## A prescribed density for ScAlInN3 (P3m1) and the strain along [0001] under uniaxial stress required to reach it

For ScAlInN3 (P3m1), the strain along [0001] under uniaxial stress is sought at which the density amounts to 5.801 g/cm³, with a tolerance of 0.006 g/cm³. Calculations with PBEsol in VASP serve to find it. The settings open to calculation are restricted to 0, +1, +2 and +3 %.

A value of 5.913 g/cm³ results from the first run, at 0 %. The value obtained so far is too high. Since stretching a crystal usually lowers its density, the next run is made at +1 %, which gives 5.875 g/cm³.

A straight line through the last two runs reaches the target at about +2.9 %. The nearest available setting is +3 %, which gives 5.798 g/cm³. With this result the target of 5.801 g/cm³ is reached within the tolerance, and the search is ended.